A target band gap among crystals that contain germanium

Which of 12 crystals that contain germanium has a band gap of 1.363 eV, within 0.200 eV? We calculate the band gap for one candidate at a time, using PBE+D3(BJ) in VASP 6.6.1. A different method, PBE, was used to relax the structures first.

The mean atomic mass of every candidate is known beforehand and is shown below.

| candidate | structure | mean atomic mass (u) |
|---|---|---|
| Si2GeO6 | C222 | 24.98 |
| SiGe3O8 | P2 | 31.16 |
| SiGeO4 | C222_1 | 27.45 |
| SiGeO4 | Cmmm | 27.45 |
| GeO2 | P3_221 | 34.88 |
| CsRbGe2Br6 | P4/mmm | 84.31 |
| Mg2Ge2AsP3 | C2 | 45.21 |
| GeSn5N8 | Pm | 55.59 |
| SiGe2C | P3m1 | 46.34 |
| Si7GeC6 | Imm2 | 24.38 |
| MgGeP2 | I-42d | 39.72 |
| Si2GeSn3 | Imm2 | 80.82 |

A trend from earlier results guides the choice. Among crystals that contain germanium, those whose mean atomic mass is higher mostly have a band gap that is smaller.

We start the search with GeSn5N8 and obtain 0.162 eV. Too low. To bring the value up, we move to a lower mean atomic mass. The next candidate is MgGeP2 with 39.72 u, and it gives 1.481 eV. This is within the tolerance of the target, so this crystal is the one we were looking for.